Search among films with (10-10) faces for a target electron affinity

This entry searches 14 films with (10-10) faces for an electron affinity of 4.8 eV within 0.1 eV. Each candidate is calculated in turn with r2SCAN in GPAW.

Known band gap of the candidates, from earlier calculations:

| candidate | crystal structure | film | band gap (eV) |
|---|---|---|---|
| Cs2MgCdBr6(10-10) | P-3m1 | 13.1 Å | 4.055 |
| AlAs(10-10) | wurtzite | 10.4 Å | 1.920 |
| SiO2(10-10) | R32 | 4.6 Å | 4.452 |
| InN(10-10) | wurtzite | 9.3 Å | 0.459 |
| ZnSe(10-10) | P6_3mc | 3.5 Å | 2.657 |
| CdS(10-10) | wurtzite | 14.3 Å | 1.746 |
| InAs(10-10) | wurtzite | 11.2 Å | 0.871 |
| CdPbSe2(10-10) | P6_3mc | 11.0 Å | 1.677 |
| HgTe(10-10) | wurtzite | 12.0 Å | 0.690 |
| AlInO3(10-10) | P6_3/mmc | 5.7 Å | 2.111 |
| GaAs(10-10) | wurtzite | 13.7 Å | 1.264 |
| KAgBr2(10-10) | P-3m1 | 14.7 Å | 2.628 |
| MgTe(10-10) | wurtzite | 15.8 Å | 3.073 |
| MgS(10-10) | wurtzite | 3.5 Å | 4.233 |

Within films with (10-10) faces, earlier data link a larger band gap with a smaller electron affinity in most cases. This guides the choice, and the rule is not applied beyond films with (10-10) faces. A first calculation for HgTe(10-10) yields 4.4 eV. This is too low, so a crystal with a smaller band gap is next: InN(10-10), with 0.459 eV. It gives 4.8 eV. With this result the crystal meets the target of 4.8 eV, after two runs in all.